For Ga5As3P2 (Cm), we search for the strain along [100] under uniaxial stress that brings the density to 4.796 g/cm³, within 0.007 g/cm³. Each run uses PBEsol in VASP. The available runs use 0, +1.5, +3 and +4.5 %, and nothing lies in between.

The search begins at 0 %, which gives 4.887 g/cm³. The current result is too high. Since stretching a crystal usually lowers its density, the next run moves to +1.5 %, which gives 4.843 g/cm³. A linear estimate from the last two runs puts the target near +3.1 %. We run the nearest available setting, +3 %, and obtain 4.797 g/cm³. The result falls within the tolerance, which completes the search.